At which pressure does the mean nearest-neighbour distance of Cr2MoO9 (P4/mmm) come to 1.8005 Å, within 0.0010 Å? This is determined here with AM05 calculations carried out in SIESTA. Only the settings 0, 2.5, 5 and 10 GPa are available for the runs.

The initial run is made at 2.5 GPa and gives 1.8071 Å. So far the value is too high. Since pressure usually brings the atoms closer together, the next setting should lie on the side that corrects this, and 10 GPa was chosen. It gave 1.7883 Å. A straight line through the last two results reaches the target at about 5.1 GPa. The nearest available setting is 5 GPa, which gives 1.8007 Å. This result lies close enough to the target, so no further runs are needed.